The maximum zone-centre phonon frequency without LO shift of ZrTiO4 (P-4m2) as a function of pressure: locating a target value

The aim here is to find the pressure at which the maximum zone-centre phonon frequency without LO shift of ZrTiO4 (P-4m2) comes to 698 cm⁻¹, within 3 cm⁻¹. Each step is a PBEsol calculation run in VASP. Since calculations could be done at 0, 2.5, 5 and 10 GPa only, the question must be answered among these values.

A first calculation at 5 GPa yields 692 cm⁻¹.

We are below the target, but one result is not enough to fix the direction. A run at 10 GPa gives 708 cm⁻¹. So the search ends without a match. Between 5 GPa and 10 GPa the result passes through 698 cm⁻¹, but neither setting lands within the tolerance. The nearer is 5 GPa (692 cm⁻¹). Interpolating linearly, the target would be met at about 6.9 GPa.